For TaCu3S4 (P-43m), the effective hole mass depends on the share of S replaced by Se. We look for the setting that gives 0.726 mₑ, within 0.010 mₑ, using r2SCAN in GPAW. Only a fixed set of settings can be run: 0, 25, 50, 75 and 100 %.

The first run, at 100 %, gives 0.648 mₑ. The opening run, at one extreme of the settings, fell short of the target. Because of this, only settings on one side are left. We try 75 % next and obtain 0.654 mₑ.

The last step went the right way but not far enough. The next run goes further, to 25 %, and gives 0.754 mₑ. A linear estimate from the last two runs puts the target at about 39 %. The closest setting we can use is 50 %, and it gives 0.694 mₑ. No setting gives a result within the tolerance. The target, 0.726 mₑ, lies between the results for the neighbours 25 % and 50 %. The closer of these is 25 %, at 0.754 mₑ. If we interpolate linearly, the target would be reached at about 37 %.